Finding the pressure at which ZrHfMo4 (F-43m) has a desired density

Calculations with PBEsol in the unnamed plane-wave code were used to locate the pressure at which the density of ZrHfMo4 (F-43m) came to 10.90 g/cm³, within 0.03 g/cm³. Only the settings 0, 5, 10 and 15 GPa were available for the calculations.

The starting point was 0 GPa, with a result of 10.23 g/cm³. Because pressure raises the density and the last result was too low, the search proceeded to 5 GPa. This run gave 10.47 g/cm³. Drawing a straight line through the last two points gave an estimate of about 14.0 GPa. The nearest available setting was 15 GPa, which gave 10.91 g/cm³. The result was accordingly accepted as matching the target of 10.90 g/cm³, and the search was stopped.